Among 13 films with (11-20) faces that contain tellurium, the one with an electron affinity of 3.043 eV, within 0.040 eV, is sought. The electron affinity is calculated with r2SCAN in VASP for one candidate at a time.

For each candidate, the band gap obtained in earlier calculations is shown below.

| candidate | crystal structure | film | band gap (eV) |
|---|---|---|---|
| MgHgTeSe(11-20) | R3m | 4.4 Å | 2.4 |
| PdTeSe(11-20) | P3m1 | 3.9 Å | 0.7 |
| ZnCd2TeSe2(11-20) | P3m1 | 6.6 Å | 1.9 |
| Cd5Te4S(11-20) | R3m | 4.5 Å | 2.4 |
| Zn5Te4Se(11-20) | R3m | 4.2 Å | 2.9 |
| MgZn2Cd2Te5(11-20) | R3m | 4.5 Å | 2.7 |
| GeSn4Te4Se(11-20) | R3m | 4.3 Å | 1.1 |
| MgZn2Te3(11-20) | P3m1 | 8.7 Å | 2.5 |
| ZnCd4Te5(11-20) | R3m | 9.1 Å | 1.9 |
| SnPbTeSe(11-20) | R3m | 4.4 Å | 1.4 |
| MgHg2Te2S(11-20) | P3m1 | 8.9 Å | 1.4 |
| MgCd2Te2Se(11-20) | P3m1 | 8.9 Å | 2.2 |
| Cd2HgTe2Se(11-20) | P3m1 | 4.5 Å | 1.9 |

Among films with (11-20) faces that contain tellurium, earlier results show that the electron affinity is mostly smaller where the band gap is larger. The candidates are chosen with this in mind.

For ZnCd2TeSe2(11-20), the first candidate, the calculated electron affinity is 3.831 eV. A larger band gap is sought in the next candidate because the last result lies above the target. This leads to Zn5Te4Se(11-20), with 2.9 eV, which gives 2.822 eV. From the last two results, a linear estimate points to a band gap of roughly 2.7 eV. Among those left, MgZn2Cd2Te5(11-20) is closest with 2.7 eV. It returns 3.039 eV. With this result inside the tolerance, the crystal is identified as the one sought, after three runs.